We want the pressure at which GaCuSe2 (I-42d) has a minimum direct gap of 0.92 eV, within 0.01 eV. To find it, runs are made with PBEsol+U in VASP. The choice of settings is limited to 0, 1, 2, 3 and 4 GPa, and no further values can be calculated.

The search starts at 0 GPa. The result there is 0.73 eV. With the first run already at an end of the range and its value too low, there was just one direction left to go. Moving that way to 2 GPa gave 0.83 eV.

A straight line through the last two runs reaches the target at about 3.8 GPa. The nearest available setting is 4 GPa, which gives 0.92 eV. The value lies inside the tolerance, so the search finishes with three runs.